This section concerns the biaxial strain in the (0001) plane needed for the band gap of CdCl2 (R-3m) to reach 4.65 eV, within a tolerance of 0.01 eV. I ran HSE06@PBE calculations in GPAW at successive settings. All calculations start from structures that I relaxed previously with PBE+D3(BJ). Calculations can be carried out only at the following settings: 0, +1, +2 and +3 %.

The first run, at 0 %, gave 4.72 eV. Starting from an extreme setting gave a value that was too high. With every remaining setting on one side, +2 % was tried next, and the result was 4.56 eV. A straight line through the last two runs reaches the target at about +0.9 %. The nearest available setting is +1 %, which gave 4.64 eV. This lies within the tolerance around the target of 4.65 eV, so I ended the search after three runs.